For NbRu2Mo (P4/mmm), the biaxial strain in the (100) plane is varied until the volume per atom comes to 14.959 Å³ within 0.020 Å³. Runs use VASP with MS2. Only the settings -0.75, 0, +0.75 and +1.5 % are available for runs.

A first run at +1.5 % yields 15.372 Å³.
The value is too high, and stretching a crystal usually gives it more volume. The next setting is therefore 0 %, with a result of 15.105 Å³.
Drawing a straight line through the last two runs puts the target at about -0.82 %. The run at -0.75 %, nearest to it, gives 14.973 Å³.
The result lies within the tolerance of the target, and the search stops after three runs.